## The share of Co replaced by Mn that gives CoSn (P6/mmm) a chosen volume per atom

The task is to find a share of Co replaced by Mn for CoSn (P6/mmm). At that share of Co replaced by Mn, the volume per atom should be 18.054 Å³, within 0.080 Å³. Calculations with SevenNet-0 in SevenNet 0.13.0 answer this. The settings at which a calculation may be performed are restricted to 0, 33.3, 50 and 83.3 %.

At 83.3 %, the first run yields 18.707 Å³.

The first value was too high. It came from a setting at the end of the range. Every other setting lies on the same side. We try 33.3 % and get 18.000 Å³. This is within the tolerance. The search ends here.